The share of Ge replaced by Bi giving a lattice parameter a of 9.611 Å ± 0.020 Å for SiGe (Cm) is sought. Runs are made with MACE-MPA-0 in MACE. Only the settings 0, 5.56, 8.33 and 16.67 % are available for calculation.

At 5.56 %, 9.722 Å is obtained. Too high, but one run does not show which way to go. At 0 %, 9.613 Å is obtained. This meets the target of 9.611 Å within the tolerance. No further runs were made.